The aim was to find the biaxial strain in the (0001) plane at which FeCuC2O6 (R-3) has a density of 4.129 g/cm³, to within 0.004 g/cm³, using PBE calculations in GPAW 26.7.0. Calculations are available only at -2.25, -1.5, -0.75 and 0 %, so the answer is limited to these settings.

Starting at 0 %, we obtain 4.041 g/cm³. Given that stretching a crystal usually lowers its density, a value that is too low points toward -0.75 %, and the run there gave 4.069 g/cm³. A straight line through the last two runs reaches the target at about -2.36 %. The nearest available setting is -2.25 %, which gives 4.128 g/cm³. The target, 4.129 g/cm³, is thus reached within the tolerance after three runs, and the search ends.

For reference, the runs just described are summarised below in the order in which they were performed.

| strain (%) | density (g/cm³) |
|---|---|
| 0 | 4.041 |
| -0.75 | 4.069 |
| -2.25 | 4.128 |